Search over pressure for a target minimum direct gap of TiCoSb (half-Heusler)

Target: a minimum direct gap of 1.90 eV for TiCoSb (half-Heusler), within 0.01 eV. Parameter: pressure. Method: PBEsol in VASP. Settings other than 0, 2, 4 and 8 GPa cannot be run.

At 0 GPa, the calculated value is 1.79 eV. The first run used a setting at one end of the range, and its result was too low. Only settings on one side of it remain, so 4 GPa is run next. It gives 1.85 eV. A straight line through the last two points meets the target at about 7.3 GPa, so the next run is at 8 GPa, the nearest available setting. It gives 1.90 eV. The result is within the tolerance, so no further runs are needed. Total: three runs.

The runs described above are listed below in the order in which they were performed.

\begin{tabular}{lr}
\hline
pressure (GPa) & minimum direct gap (eV) \\
\hline
0 & 1.79 \\
4 & 1.85 \\
8 & 1.90 \\
\hline
\end{tabular}